KLaBrN (R3m): the biaxial strain in the (11-20) plane that gives a density of 4.532 g/cm³ within 0.007 g/cm³ is sought. Each run uses PBEsol in Quantum ESPRESSO. The grid of settings is fixed at -0.8, 0, +0.8 and +1.6 %, so every run has to use one of these.

At +1.6 % the result is 4.488 g/cm³. As stretching a crystal usually lowers its density, a value that is too low calls for a step toward 0 %. That run gives 4.579 g/cm³. Straight-line estimate: +0.83 %. Next run at +0.8 %, the nearest available, returns 4.533 g/cm³. This is within tolerance of the target, so the search ends.